The question here is the biaxial strain in the (001) plane at which the volume per atom of ZnS (zinc blende) comes to 19.91 Å³, within 0.04 Å³. It is answered by calculations with PET-OMat-S in UPET 0.3.1. Calculations can be done at -1.5, 0, +1.5 and +3 % and at no other setting.

The first value, obtained at +1.5 %, is 20.46 Å³. It is known that stretching a crystal usually gives it more volume. With the current value too high, the search continues at -1.5 %, which yields 19.93 Å³. The result lies close enough to 19.91 Å³, so the search stops after two runs.